Adjustment of biaxial strain in the (001) plane to reach the required volume per atom of ZnCu2GeSe4 (I-42m)

Target: a volume per atom of 22.61 Å³ for ZnCu2GeSe4 (I-42m), tolerance 0.02 Å³. Variable: biaxial strain in the (001) plane. Calculations: PBEsol in SIESTA 5.4.2. The accessible settings are limited to 0, +1, +2 and +3 %.

The search starts at +3 %, which gives 22.73 Å³. Stretching a crystal usually gives it more volume. With the value too high, this points to +2 % as the next setting. Result: 22.61 Å³. This satisfies the tolerance, so no further runs are needed. Total: two runs.